The in-plane stress of ZrTiSe4 (P2/m) is to reach -1.89 GPa within 0.20 GPa. The biaxial strain in the (100) plane needed is found by calculations with PBE+D3(BJ) in VASP. The available settings are limited to -1.5, -0.75, +0.75 and +1.5 %.

The first run, at +0.75 %, gives 0.94 GPa. As more stretching needs more tensile stress, a value that is too high points to -0.75 %. That run gives -0.98 GPa.

The last two runs, joined by a straight line, put the target near -1.46 %. At -1.5 %, the closest setting available: -2.01 GPa. Done: -1.5 %, -2.01 GPa, after three runs.